### BaZnBO3F (P-6): the share of Zn replaced by Mg at which a target volume per atom is reached

For BaZnBO3F (P-6), the share of Zn replaced by Mg is to be found at which the volume per atom comes to 14.010 Å³, with a tolerance of 0.010 Å³. The runs are done with SevenNet-l3i5 in SevenNet. Only the settings 0, 33.3, 66.7 and 100 % can be used for the runs.

The search is started at 33.3 %, where 14.168 Å³ results.

Too high a value is found, but one run does not show the direction. A second run at 0 % gives 14.220 Å³.

Since the last step was in the wrong direction, the next run is made at 66.7 %, where 14.096 Å³ is found.

The search is continued in the same direction, to 100 %. This gives 14.004 Å³.

The result lies close enough to the target, and no further runs are needed. In total, four runs were made.